The question is which of 14 crystals of space group Cm has a Young's modulus of 89.6 GPa, within 2.0 GPa. The Young's modulus is calculated with Stillinger-Weber in LAMMPS, for one candidate at a time. The following table collects known values. It lists the volume per atom of each candidate, as found in earlier calculations.

```
candidate    volume per atom (Å³)
ZnCd5SeS5                   24.43
Zn4TeSe2S                   23.58
Hg4Te3Se                    32.25
Zn6Te5S                     26.82
Cd5HgSe3S3                  26.29
CdHg4Te4S                   31.78
ZnCd9Hg2S12                 24.44
Zn2Cd3HgSe6                 26.02
Zn3HgTe4                    29.62
Zn3Cd5Te8                   31.77
Cd4HgSe5                    27.77
ZnCd2HgTe4                  32.42
Hg2SeS                      26.58
Zn4TeS3                     22.20
```

Earlier work on crystals of space group Cm gives a rule. A larger volume per atom mostly means a lower Young's modulus. The search follows this rule.

The search starts with Zn6Te5S. It gives 67.8 GPa. This lies below the target. A crystal with a smaller volume per atom is tried next: Zn4TeSe2S, at 23.58 Å³. The result is 88.7 GPa. So this crystal meets the target of 89.6 GPa. The search stops.